This section asks which pressure gives Li2AuGe (F-43m) a lattice parameter a of 6.20 Å, within 0.01 Å, and answers it with PET-OMat-S calculations in UPET 0.3.1. Calculations can be done at 0, 1.5, 3 and 4.5 GPa and at no other setting.

Starting at 0 GPa, the result is 6.25 Å.

It is known that pressure usually shortens the lattice parameters. With the current value too high, the search continues at 1.5 GPa, which yields 6.20 Å. The result lies close enough to 6.20 Å, so the search stops after two runs.